The refractive index at 589 nm of SiSbTe3 (R-3) should come to 5.10, within 0.05. The share of Te replaced by S that achieves this is sought with rev-vdW-DF2 (shifted to the HSEsol gap) in VASP. At 0, 33.3, 50 and 83.3 % a run is possible, and at no other setting.

Run one: 33.3 %, giving 5.28.

Above target. A second run at 50 % is needed to see the direction, and it gives 5.07.

Here the search ends, since the result is within the tolerance.

For exactly 5.10, interpolation between runs gives about 47.6 %.